For MnSiSb2 (P3m1), which biaxial strain in the (0001) plane gives a Fermi velocity of 3.68 ×10⁵ m/s? Within 0.02 ×10⁵ m/s is close enough. Calculations with LDA in VASP will tell. Bear in mind that the runs are limited to -1.5, 0, +1.5 and +3 %.

At 0 %, the starting point, the value is 3.46 ×10⁵ m/s. This falls short of the target. One result alone does not show the direction, so the next run is at -1.5 %. It returns 3.27 ×10⁵ m/s. From the last two runs, a linear estimate gives roughly +1.7 %. The closest setting we can use is +1.5 %. There the value is 3.60 ×10⁵ m/s. We have not gone far enough. The next run is at +3 %, a step further on. It returns 3.67 ×10⁵ m/s. The result falls within the tolerance. No further runs are needed.